For Zr10SiSb6As (P-31m), the strain along [0001] under uniaxial stress is to be found at which the mean nearest-neighbour distance comes to 2.800 Å, with a tolerance of 0.001 Å. The runs are done with LDA in VASP 6.6.1. No settings other than -1, 0, +1 and +2 % are accessible for the runs.

At +2 %, a value of 2.805 Å is found in the first run. It is known that stretching a crystal usually moves its atoms apart. With the current value too high, the search was therefore moved to 0 %, which gave 2.796 Å.

The last two runs are joined by a straight line, which meets the target at about +0.9 %. The nearest setting, +1 %, gives 2.800 Å. This result is accepted, as it falls within the tolerance of the target. The search required three runs.